# Finding the biaxial strain in the (001) plane that gives NbWCN (Pmma) a set mean nearest-neighbour distance

The task is to set the biaxial strain in the (001) plane so that the mean nearest-neighbour distance of NbWCN (Pmma) is 2.1498 Å, give or take 0.0010 Å. We use PBE calculations in CP2K. Only the following settings are possible for the runs: -4.5, -3, -1.5 and 0 %.

We begin with a run at -1.5 %. It gives 2.1563 Å.

The result was too high, so the setting had to change. From physics, stretching a crystal usually moves its atoms apart. This points to -3 %, which gave 2.1499 Å. This is within the tolerance of the target, so the search ends.